Aim: find the pressure at which HgI (I4/mmm) has a band gap of 1.857 eV, within 0.040 eV. Calculations with HSE06+D3 in VASP. Only the following settings are open for runs: 0, 0.5, 1 and 2 GPa.

Starting at 0 GPa, the result is 2.559 eV.

The starting setting was the end of the available range, and its value was too high. The search can move in one direction only. Next: 0.5 GPa, giving 2.337 eV.

From a linear estimate through the last two points, the target lies at about 1.58 GPa. The nearest setting available is 2 GPa, which gives 1.854 eV.

That meets the target 1.857 eV within tolerance. Search stopped after three runs.